We looked for a crystal with a linear thermal expansion coefficient at 300 K of 30.44 ×10⁻⁶/K, give or take 1.00 ×10⁻⁶/K, among 9 crystals of two elements. Candidates were calculated one by one with PET-OMAD-S in UPET 0.3.1. From earlier calculations, the candidates have the following values of Debye temperature:

```json
[
  {"candidate": "BaCl2", "structure": "fluorite", "elastic Debye temperature (K)": 164.6},
  {"candidate": "InAs", "structure": "NiAs type", "elastic Debye temperature (K)": 177.8},
  {"candidate": "CO2", "structure": "I-42d", "elastic Debye temperature (K)": 1049.5},
  {"candidate": "Na2S", "structure": "antifluorite", "elastic Debye temperature (K)": 339.1},
  {"candidate": "ScZn", "structure": "CsCl type", "elastic Debye temperature (K)": 359.5},
  {"candidate": "TiMo2", "structure": "I4/mmm", "elastic Debye temperature (K)": 369.5},
  {"candidate": "Si5C", "structure": "I-4m2", "elastic Debye temperature (K)": 642.1},
  {"candidate": "ScAl3", "structure": "Cu3Au type", "elastic Debye temperature (K)": 573.7},
  {"candidate": "GaSb", "structure": "wurtzite", "elastic Debye temperature (K)": 235.8}
]
```

The choice is guided by earlier results for crystals of two elements, where the linear thermal expansion coefficient at 300 K is mostly smaller when the Debye temperature is higher. The first candidate is TiMo2, with a linear thermal expansion coefficient at 300 K of 6.27 ×10⁻⁶/K. The result is below the target, so the next candidate should have a lower Debye temperature. BaCl2, with 164.6 K, comes out at 30.95 ×10⁻⁶/K. That fits, so the search stops with this crystal.